Calculations with Tersoff in LAMMPS were used to determine the pressure at which SiC (P6_3mc) attains a lattice parameter a of 3.056 Å, within 0.002 Å. Only the settings 0, 4, 8 and 12 GPa are accessible in the present set of runs.

Starting from 4 GPa, we obtain 3.038 Å. At this stage the result was too low. It is known that pressure usually shortens the lattice parameters, so 0 GPa was chosen next, giving 3.055 Å. No further settings were tried, as this value falls within the tolerance. The search thus required two runs.